The number of layers at which the electron affinity of AlCl3 (C2/m) reaches 1.94 eV, within 0.01 eV, was determined from r2SCAN+D3(BJ) calculations performed with VASP. Runs can be performed only at the settings 1, 2, 3 and 4 layers, and no intermediate values are accessible.

The search was started at 3 layers, where 2.14 eV was found. The value was too high. To establish the direction of the change, a further run was carried out at 2 layers, which gave 2.08 eV. The result moved toward the target without reaching it. A run at 1 layer, further in the same direction, gave 1.94 eV. The target of 1.94 eV is thus met within the tolerance, and the search was concluded after three runs.